Matching a required minimum direct gap among crystals that contain tin

Calculations with SCAN in GPAW 26.7.0, made for one candidate at a time, are to find which of 13 crystals that contain tin has a minimum direct gap of 2.1 eV, within 0.1 eV.

Previous calculations provide the volume per atom for all candidates.

| candidate | structure | volume per atom (Å³) |
|---|---|---|
| SnC | zinc blende | 16.0 |
| HfNiSn | half-Heusler | 18.3 |
| HfSnO3 | cubic perovskite | 13.9 |
| SiSn | zinc blende | 27.0 |
| SnC | wurtzite | 16.0 |
| SnSiO4 | F-43m | 22.2 |
| CsKSnH6O6 | R3 | 11.6 |
| TiNiSn | half-Heusler | 16.9 |
| Si6GeSn | P-42m | 21.9 |
| Si2Sn2SO7 | Cm | 12.8 |
| Si3Sn | P3m1 | 23.3 |
| Si7Sn | P-43m | 21.6 |
| ZnCdSn2O6 | R3 | 12.1 |

Since earlier results for crystals that contain tin mostly pair a larger volume per atom with a smaller minimum direct gap, the candidates are chosen accordingly. The search starts with HfNiSn, which gives 1.4 eV. Too low a result calls for a smaller volume per atom. The choice falls on SnC (zinc blende), whose volume per atom is 16.0 Å³, and it gives 0.9 eV. With SnC (zinc blende), the value moved away from the target instead of toward it. Evidently the volume per atom is not the only factor, and the search goes on. Since the value is too low, ZnCdSn2O6 is chosen next for its smaller volume per atom of 12.1 Å³. It yields 2.0 eV. The result agrees with 2.1 eV within the tolerance, which identifies this crystal as the one sought.